**Setting the mean nearest-neighbour distance of Al3Ga4As6P (R3m) through control of pressure**

The aim is to find the pressure that brings the mean nearest-neighbour distance of Al3Ga4As6P (R3m) to 2.4113 Å within 0.0030 Å, using PBEsol calculations performed in VASP. The available runs are restricted to the settings 0, 1.5, 3 and 6 GPa.

A first calculation at 0 GPa gives 2.4331 Å. As the current value is too high and pressure usually brings the atoms closer together, the search moves to 1.5 GPa. The result there is 2.4174 Å. Since the last step did not go far enough, the setting is advanced to 3 GPa, which yields 2.4030 Å. No setting meets the tolerance. The target of 2.4113 Å lies between the results for the neighbouring settings 1.5 GPa and 3 GPa, but neither is close enough. The nearer of the two is 1.5 GPa, with 2.4174 Å. Linear interpolation between the two results reaches the target at about 2.1 GPa.